Candidates with a given electron affinity from single layers

Among 9 single layers, one with an electron affinity within 0.06 eV of 4.40 eV is sought. Calculations with HSEsol in VASP are run for one candidate at a time. These calculations start from structures that had already been relaxed with PBE. Earlier calculations give the band gap for every candidate, as listed here.

| candidate | band gap (eV) |
|---|---|
| Ge2Sb2S5 | 0.97 |
| MnBiSbTe4 | 1.04 |
| Bi2S3 | 1.63 |
| VS2 | 1.22 |
| HfSe2 | 1.27 |
| TiS2 | 0.69 |
| ZrHf2TiS8 | 1.47 |
| MgSnP2S6 | 2.64 |
| Hf3SnS8 | 0.84 |

For single layers, earlier results suggest that the electron affinity is mostly smaller where the band gap is larger. Candidates are chosen with this in mind.

1. The search begins with TiS2, which gives 5.54 eV.
2. Since the value is above the target, a candidate with a larger band gap is chosen: ZrHf2TiS8, at 1.47 eV. Its result is 5.38 eV.
3. That is too high, so a crystal with a larger band gap comes next: MgSnP2S6, with 2.64 eV. It gives 3.67 eV.
4. With the result too low, Bi2S3 follows, having a smaller band gap of 1.63 eV. It gives 5.35 eV.

The search closes here with no crystal found, after four runs. Expected range for band gap, from the results and the search rule: 1.63 eV to 2.64 eV. No candidate that is still untried lies within it. Closest result: 3.67 eV, for MgSnP2S6.